At what pressure does the volume per atom of Ga2Cd2O5 (P-3m1) come to 11.147 Å³ within 0.030 Å³? I determined this with rev-vdW-DF2 calculations in Quantum ESPRESSO 7.5. The available runs cover 0, 2, 4 and 6 GPa and nothing in between.

At 0 GPa the result is 11.818 Å³. With the value too high, I used what is known from physics: pressure lowers the volume per atom. That pointed me to 4 GPa, and the run gave 11.303 Å³. From a straight line through the last two runs I expect the target near 5.2 GPa, so I go to 6 GPa, the closest available. The result is 11.128 Å³. That is within the tolerance, so I ended the search here after three runs.